## The density of PbO2 (Pa-3) as a function of the strain along [111] under uniaxial stress

At which strain along [111] under uniaxial stress does the density of PbO2 (Pa-3) reach 10.269 g/cm³, within 0.007 g/cm³? We answer this with a series of PBEsol calculations in GPAW. Only the settings 0, +1, +2 and +3 % were available for the calculations, and any answer must be drawn from them.

The first run, at 0 %, gives 10.313 g/cm³.

The value so far was too high. Because stretching a crystal usually lowers its density, the next run used +1 %, which gave 10.271 g/cm³.

That is close enough to the target of 10.269 g/cm³, and the search is complete after two runs.